This search runs through 14 magnesium vacancies, one calculation at a time, until one has a defect formation energy of 8.32 eV, within 0.30 eV. All calculations use PBE in VASP.

The starting point is the outward shift of the neighbours of each candidate, which earlier calculations have already supplied:

| candidate | crystal structure | defect | mean outward shift of neighbours (Å) |
|---|---|---|---|
| MgAl2 | Cmcm | Mg vacancy, cell of 35 atoms | -0.1 |
| Mg4ZnO5 | R-3m | Mg vacancy (site 2 of 2), cell of 39 atoms | 0.1 |
| Mg3Cu3As4 | P-43m | Mg vacancy, cell of 39 atoms | -0.2 |
| MgBe4Au3 | R3 | Mg vacancy, cell of 31 atoms | -0.1 |
| Mg3Zn4O7 | R3m | Mg vacancy (site 2 of 3), cell of 41 atoms | 0.3 |
| MgCdS2 | P3m1 | Mg vacancy, cell of 35 atoms | 0.1 |
| MgGeN2 | R-3m | Mg vacancy, cell of 27 atoms | 0.1 |
| Mg4SnPbO8 | F-43m | Mg vacancy, cell of 27 atoms | 0.2 |
| Mg8SeS7 | P3m1 | Mg vacancy (site 7 of 8), cell of 47 atoms | 0.1 |
| MgZnSe2 | P3m1 | Mg vacancy (site 2 of 3), cell of 35 atoms | -0.1 |
| Mg3ZnO4 | Pm-3m | Mg vacancy, cell of 31 atoms | 0.1 |
| Mg14HfSn | Amm2 | Mg vacancy (site 7 of 7), cell of 31 atoms | 0.0 |
| Mg4Si3SnN8 | C2 | Mg vacancy (site 3 of 3), cell of 31 atoms | 0.1 |
| MgSnAs2 | R3m | Mg vacancy, cell of 27 atoms | -0.4 |

The choice of candidates is guided by what earlier results show for magnesium vacancies: a larger outward shift of the neighbours usually comes with a higher defect formation energy.

1. First in line is the Mg vacancy in Mg3Cu3As4, with a result of 1.13 eV.
2. The result is below the target. Turning to a crystal with a larger outward shift of the neighbours, we pick the Mg vacancy in Mg3Zn4O7 (0.3 Å) and get 8.19 eV.

With this, the target of 8.32 eV is met within the tolerance, and the search among the crystals is over.